A crystal with a Young's modulus of 257.11 GPa, within a tolerance of 9.00 GPa, is sought among 11 crystals that contain nitrogen. Calculations are performed one crystal at a time, with PET-OMat-S in UPET 0.3.1. For each candidate, the formation energy has been obtained in earlier calculations. These values are listed here.

```
candidate	structure	formation energy (eV/atom)
Y3AlInN5	R3m	-1.16
Ti5C2N3	P-6m2	-0.95
La3InN	Pm-3m	-0.91
ZrHfRuN3	P3m1	-1.10
ScGa2N3	P3m1	-0.84
Ga5B2N7	R3m	-0.42
ZrNbN2	C2/m	-1.38
Rb3AgAu2C6N6	P-1	-0.16
HfMo2CN2	P3m1	-0.56
Ti4SiN3	P6_3/mmc	-1.52
Al5In2N7	I-4m2	-0.97
```

In earlier results for crystals that contain nitrogen, the formation energy and the Young's modulus mostly move in opposite directions: a higher formation energy goes with a lower Young's modulus. This trend is used in selecting the next candidate.

1. The search begins with La3InN, giving 100.47 GPa.
2. To bring the value up, the next pick had a lower formation energy. It was Ti4SiN3, whose formation energy was -1.52 eV/atom, and the result was 320.78 GPa.
3. A straight line through the last two results put the target at a formation energy of about -1.34 eV/atom. Of the remaining candidates, ZrNbN2 came nearest (-1.38 eV/atom) and gave 270.95 GPa.
4. Since the value was above the target, ZrHfRuN3 was tried next, with a higher formation energy of -1.10 eV/atom. The result was 340.67 GPa.
5. The value obtained for ZrHfRuN3 runs counter to the rule of thumb, indicating that the formation energy is not all that matters. The search is therefore continued. As the last result is too high, Ti5C2N3, with a higher formation energy (-0.95 eV/atom), was calculated next and gave 262.66 GPa.

The target of 257.11 GPa is thereby met within the tolerance, and this crystal is identified as the one sought.